### Finding the biaxial strain in the (11-20) plane that gives GaIn3Se4 (P3m1) a chosen volume per atom

The question here is at which biaxial strain in the (11-20) plane the volume per atom of GaIn3Se4 (P3m1) reaches 29.07 Å³, to within 0.04 Å³. We answer it with MACE-MPA-0+D3(BJ) calculations in MACE. Keep in mind that the search is limited to the settings -1, -0.5, 0, +0.5 and +1 %, because runs can only be carried out at these.

At 0 %, the starting point, the calculation yields 28.95 Å³.

The result so far is too low. Since stretching a crystal usually gives it more volume, the next setting should lie on the side that corrects this, so we ran +0.5 %, which gave 29.16 Å³.

Neither 0 % nor +0.5 % gives a result within the tolerance, although the target of 29.07 Å³ lies between them and they are neighbours among the available settings. We therefore take +0.5 % as the closest, with 29.16 Å³. If the result changed linearly between the two, the target would be reached at about +0.29 %.